For Au2S (Pn-3m), the pressure is sought at which the mean nearest-neighbour distance comes to 2.258 Å, within 0.002 Å. Each run is a calculation with AM05 in VASP. The set of settings at which calculations were possible is limited to 0, 1.5, 3 and 6 GPa.

At 0 GPa, the initial run yields 2.272 Å. The value obtained so far is too high. Since pressure usually brings the atoms closer together, the next run uses 1.5 GPa, which gives 2.258 Å. The target is thus reached within the tolerance, and the search ends here.